The goal is to find, among 8 crystals of space group Pm that contain arsenic, one with a density of 6.68 g/cm³ ± 0.10 g/cm³. Each candidate is calculated with PBE in VASP. Known values of the mean atomic mass for the candidates:

```
candidate  mean atomic mass (u)
Ga4As3P                    66.8
In5Sb3As2                 108.9
Al5GaAs6                   54.5
In5Sb2As3                 104.2
Al4As3N                    43.3
Ga4AsP3                    55.8
Ga4AsN3                    49.5
GaAl3As4                   56.3
```

The choice of candidate follows a trend seen in earlier results for crystals of space group Pm that contain arsenic: a higher mean atomic mass mostly comes with a higher density. We start with Al4As3N. Its density comes out as 3.67 g/cm³. That is too low, so a crystal with a higher mean atomic mass comes next: In5Sb2As3, with a mean atomic mass of 104.2 u. It gives 6.61 g/cm³. With this result, the sought crystal is found and the search is complete.